For MnCoNiPd (Pmmm), we want a mean nearest-neighbour distance of 2.576 Å (within 0.003 Å) and ask which biaxial strain in the (100) plane gives it. Calculations with PBE in the unnamed plane-wave code were used to find out. Our choice was restricted to the settings we could actually run, which were -3, -2, -1 and 0 %.

The first run, at 0 %, gives 2.613 Å.

So far the value is too high. We know that stretching a crystal usually moves its atoms apart, so the next step was -1 %, which gave 2.603 Å.

Drawing a straight line through the last two results puts the target near -3.7 %, so we ran the closest available setting, -3 %, and got 2.550 Å.

Following a straight line through the two latest points, the target should be at roughly -2.0 %. At -2 %, the closest setting available, we get 2.577 Å.

That is within the tolerance, so the search stops here.